# Locating a target strain normal to the plane for Sn5Pb5Te4S6 (Cm) by scanning the biaxial strain in the (100) plane

The target is a strain normal to the plane of -0.428 % (within 0.070 %) for Sn5Pb5Te4S6 (Cm). Calculations with PBEsol in VASP locate the required biaxial strain in the (100) plane. The accessible settings are limited to -2.4, -1.2, +1.2 and +2.4 %.

A first calculation at +1.2 % returns -0.236 %. Physical reasoning sets the next step: a crystal that is stretched in a plane usually gets thinner across it. As the value is too high, the search continues at +2.4 % and obtains -0.452 %. Agreement with the target of -0.428 % is within the tolerance, which concludes the search after two runs.